### A wanted band gap for MoTeSe (R3m), reached by changing the number of layers

This search looks for the number of layers that gives MoTeSe (R3m) a band gap of 0.72 eV, within 0.07 eV. All runs use PBE+D3(BJ) in GPAW. Calculations can be done for 1, 2, 3 and 5 layers and for no other settings.

Starting point: 1 layer. Result: 1.36 eV. An extreme setting was used for the first run. The value it gave was too high. The search can only move one way from there. 2 layers came next. It gave 0.76 eV. This is close enough. The search is complete after two runs.